Choosing among films with (11-20) faces by surface energy

We search 8 films with (11-20) faces for a surface energy of 0.436 J/m², with a tolerance of 0.070 J/m², calculating one candidate at a time with PBEsol in GPAW 26.7.0. From previous calculations we already know the mean nearest-neighbour distance of each candidate. These values are collected in the following table.

```
candidate         crystal structure    film  mean nearest-neighbour distance (Å)
ZrTiC2(11-20)                  R-3m   8.0 Å                                2.141
SiSnC2(11-20)                   R3m   8.3 Å                                1.915
ZnCd2Te2S(11-20)               P3m1   8.6 Å                                2.539
ZnCuTeS(11-20)                  R3m   7.6 Å                                2.301
GaCuSeS(11-20)                 P3m1   5.8 Å                                2.311
VGe2B(11-20)                   P3m1   7.2 Å                                2.110
Zn2HgTe3(11-20)                P3m1   4.4 Å                                2.590
NaS(11-20)                 P6_3/mmc  11.2 Å                                2.466
```

In earlier results for films with (11-20) faces, crystals with a larger mean nearest-neighbour distance have usually had a lower surface energy. The search makes use of this trend.

For ZnCd2Te2S(11-20), the first candidate, the calculated surface energy is 0.277 J/m². This is too low, so the next candidate should have a smaller mean nearest-neighbour distance: NaS(11-20), with 2.466 Å. It gives 0.428 J/m². This is the crystal we were looking for, so the search stops here.